We want to find, among 12 crystals that contain nitrogen, one with a longitudinal speed of sound of 6.975 km/s, give or take 0.100 km/s. I calculate the longitudinal speed of sound with HSE06 in the unnamed plane-wave code for one candidate after the other. For every candidate the mean atomic mass is already available, as shown in the following table.

| candidate | structure | mean atomic mass (u) |
|---|---|---|
| ZrTaN2 | Pmma | 75.0 |
| ScAlN2 | P-4m2 | 25.0 |
| Ag2AsPN4 | I-4 | 47.2 |
| Ge5SnN8 | Pm | 42.4 |
| PNO | I2_12_12_1 | 20.3 |
| HfNb3CN3 | Pm-3m | 63.9 |
| AgAsN2 | I-42d | 52.7 |
| Ta6CN2 | P-31m | 125.1 |
| Au3N | ReO3 type | 151.2 |
| GaN | rock salt | 41.9 |
| WMo3N4 | P-3m1 | 66.0 |
| LuTaN2 | P6_3/mmc | 96.0 |

Earlier results for crystals that contain nitrogen show that those with a higher mean atomic mass mostly have a lower longitudinal speed of sound, so I used that to guide the choice.

The first candidate was Ta6CN2, with a longitudinal speed of sound of 5.673 km/s. Too low, so the search moved to a lower mean atomic mass. The next candidate, LuTaN2 with 96.0 u, gave 6.296 km/s. Drawing a straight line through the last two results, the target should lie near a mean atomic mass of 64.3 u. The closest remaining candidate is HfNb3CN3 (63.9 u), which gave 7.541 km/s. From the two latest results, a straight line suggests a mean atomic mass of roughly 78.5 u. Among the remaining candidates, ZrTaN2 is closest with 75.0 u. Its result was 7.040 km/s. That matches the target of 6.975 km/s within the tolerance, so this is the crystal I was looking for. It took four runs to find it.